Adjusting pressure to reach a chosen heat capacity at 300 K in ScAs (rock salt)

The aim of this search is to find the pressure at which the heat capacity at 300 K of ScAs (rock salt) reaches 22.64 J/(K·mol of atoms), within 0.05 J/(K·mol of atoms). Each setting is checked by a calculation with PBEsol in VASP. Runs are possible only at the following settings: 0, 5, 10 and 15 GPa.

The search begins at 0 GPa, where the calculation gives 23.61 J/(K·mol of atoms).

With the starting setting at the edge of what is available and its result above the target, the search can only proceed in one direction. It moves to 5 GPa, where the calculation returns 23.23 J/(K·mol of atoms).

The linear estimate from the last two runs is about 12.8 GPa. Taking the nearest available setting, 15 GPa, the calculation gives 22.64 J/(K·mol of atoms).

Since the result falls inside the tolerance, the search is complete after three runs.